A search over crystals that contain platinum for a chosen value of volume per atom

We have 13 crystals that contain platinum and want one with a volume per atom of 14.569 Å³, allowing 0.100 Å³. Calculations with PBEsol in VASP 6.6.1 are made for one candidate at a time.

For every candidate the mean atomic mass is known beforehand, and we list it below.

```
candidate	structure	mean atomic mass (u)
HfPt6Si6	P6/mmm	116.73
CaPt4O8	R-3m	72.95
AlPt3	Cu3Au type	153.06
Fe6CoPt	Amm2	73.64
Pt5Mo	P-62m	178.56
MgPtO2	R-3m	62.85
PtMo3	Pm-3n	120.73
Ni3Pt2RuSi6	P4mm	69.65
PtRuW2	Pmm2	165.96
Zn4Ag2AuPt	Pmmm	108.66
GaCo2Pt2Ge	P-6m2	108.40
TiPtSn	half-Heusler	120.55
GaPt7	Fm-3m	179.41
```

To choose the next candidate, we use a trend seen in earlier results for crystals that contain platinum: where the mean atomic mass is higher, the volume per atom is mostly larger as well.

Our first candidate, PtRuW2, has a volume per atom of 14.783 Å³. Since we are above the target, we choose a crystal with a lower mean atomic mass. AlPt3, at 153.06 u, gives 14.520 Å³. The search is finished, since this crystal comes close enough to 14.569 Å³. It took two runs.